The task is to find, among 14 films that contain antimony, a crystal whose ionisation energy is 4.92 eV, within 0.03 eV. Each candidate is calculated in turn with r2SCAN as implemented in VASP. Prior to these calculations, the structures were relaxed with PBE.

Values of the band gap are already available for all candidates from earlier calculations and are summarized in the following table.

```
candidate          crystal structure                    film  band gap (eV)
Ga2InSb2As(11-20)               P3m1                   8.8 Å          0.990
AgSbTe2(11-20)                  R-3m                   8.7 Å          0.414
GaInSb2(11-20)                   R3m                   9.1 Å          0.837
GaIn3Sb4(010)                     Cm                   6.9 Å          0.438
Al5GaSb6(010)                     Cm                   6.6 Å          0.248
GaIn2SbP2(11-20)                P3m1                   4.3 Å          1.833
AlGaSbP(11-20)                   R3m                   8.3 Å          1.188
CoSbS(100)                    Pmn2_1                   3.6 Å          0.334
MgSiSb2(010)                  Pna2_1                  13.5 Å          0.970
KSbS2(001)                      C2/c                  14.8 Å          1.645
AlGaBiSb(11-20)                    –  9 Å, Bi at the surface          0.774
GaIn2Sb2As(010)                 Imm2                   6.7 Å          0.182
Al6SbAs4P(010)                    Cm                  18.4 Å          1.125
SrSb2O6(11-20)                 P-31m                  10.7 Å          2.447
```

Earlier results for films that contain antimony show a tendency for the ionisation energy to be higher when the band gap is larger. This is used to guide the selection.

We start with GaIn3Sb4(010), which gives 4.82 eV.

The value falls short of the target, so we turn to a larger band gap and calculate AlGaBiSb(11-20) (0.774 eV), which yields 4.61 eV.

Against the expected trend, AlGaBiSb(11-20) moves the result away from the target, which shows that the band gap is not all that counts. We continue the search. With the result below the target, we continue with Ga2InSb2As(11-20), whose band gap is larger at 0.990 eV. It gives 4.92 eV.

This crystal is therefore the one that was sought, and the search ends after three runs.